We now use the unnamed code and PBE+D3(BJ) to find out at what biaxial strain in the (0001) plane the density of WMoSeS3 (P3m1) comes to 7.20 g/cm³, allowing a tolerance of 0.01 g/cm³. You cannot pick any setting you like, though. A run can be carried out at -1.5, -1, -0.5 and 0 % only.

A first run at −0.5 % returns 7.08 g/cm³. With the value currently too low, we can use the fact that stretching a crystal usually lowers its density. This points us to −1 %, which gives 7.14 g/cm³. Using a linear estimate based on the last two runs, the target should lie at about −1.50 %. We try −1.5 %, the nearest available setting, which gives 7.20 g/cm³. That is close enough to the target of 7.20 g/cm³, and we can stop.